Ge (P6_3/mmc): finding the share of Ge replaced by C that gives the wanted band gap

Here we look for a share of Ge replaced by C that brings the band gap of Ge (P6_3/mmc) to 3.6 eV. The tolerance is 0.4 eV. The runs use HSE06 in VASP 6.6.1. The geometry of each crystal was relaxed earlier, using r2SCAN. The calculations can be done at 0, 62.5, 87.5 and 100 %. No other settings are available.

The first try is at 87.5 %, and it gives 2.5 eV.

Too low. We do not yet know which way the setting should move. A second run at 0 % gives 0.4 eV.

The last change went the wrong way. So we switch sides and run at 100 %. The result is 4.4 eV.

The settings 87.5 % and 100 % are neighbours, and the target of 3.6 eV lies between their results. Neither result is within the tolerance, though. The closest is 100 %, with 4.4 eV. A straight line between the two results reaches the target at about 95 %.